Our task is to find the strain along [11-20] under uniaxial stress for which the volume per atom of Ti4In2CN (P-3m1) comes to 14.81 Å³, allowing a deviation of 0.02 Å³. The calculations are done with MACE-MPA-0 in MACE. Only a fixed set of settings is available for the runs, namely -3, -1.5, 0, +1.5 and +3 %.

Our first calculation is at 0 %. The result is 14.92 Å³.
The result so far is too high. Since stretching a crystal usually gives it more volume, the next setting should lie on the side that corrects this, so we ran -3 %, which gave 14.70 Å³.
The last two runs define a straight line, and it meets the target at about -1.5 %. Since -1.5 % is the nearest setting we can use, we run there and find 14.81 Å³.
This meets the target within the tolerance, and the search stops here. All together, three runs were made.